Which of 11 crystals of four elements reaches a mean nearest-neighbour distance of 1.634 Å, within 0.040 Å? To answer this, the mean nearest-neighbour distance is computed with LDA in CP2K 2026.2 for one candidate at a time. Each candidate's mean atomic mass is already known and serves as a guide. The values are listed below.

```
candidate    structure  mean atomic mass (u)
Mg3Cd2Se2S3        R3m                    55
Al2GaSb2As          Cm                    74
AlGa2InSb4         R3m                    96
Cu2HgSiTe4         I-4                   108
CaLaScO4          I4mm                    41
Sc2GeTe2Se2       R-3m                    82
GaB5P2N4          P3m1                    20
GaHgSeS            R3m                    95
AlGaBN3           P3m1                    25
TiVMo2Te8           Pm                   109
ScAl2InSe6          Cm                    69
```

Among crystals of four elements, earlier results show that those with a higher mean atomic mass mostly have a larger mean nearest-neighbour distance. This guides the choice of the next candidate.

Beginning with ScAl2InSe6, the workflow obtains a mean nearest-neighbour distance of 2.483 Å.

This is too high, so the next candidate should have a lower mean atomic mass. The choice is GaB5P2N4, whose mean atomic mass is 20 u, and it gives 1.661 Å.

The result matches the target of 1.634 Å within the tolerance, so the search stops with this crystal.